The volume per atom of SnPbTeSe (R3m) should come to 30.638 Å³, within 0.040 Å³. The biaxial strain in the (0001) plane that achieves this is sought with PBE in GPAW. The available settings are -3.6, -2.4, -1.2 and 0 %, and nothing in between can be run.

The first run, at 0 %, gives 31.259 Å³.
Current value: too high. It is known that stretching a crystal usually gives it more volume. Accordingly, -1.2 % comes next and gives 30.946 Å³.
Drawing a straight line through the last two results puts the target at about -2.4 %. The run at -2.4 %, the nearest setting, gives 30.638 Å³.
Close enough to 30.638 Å³. The search stops after three runs.

The table gives every run, in order of execution.

```
strain (%)	volume per atom (Å³)
0	31.259
-1.2	30.946
-2.4	30.638
```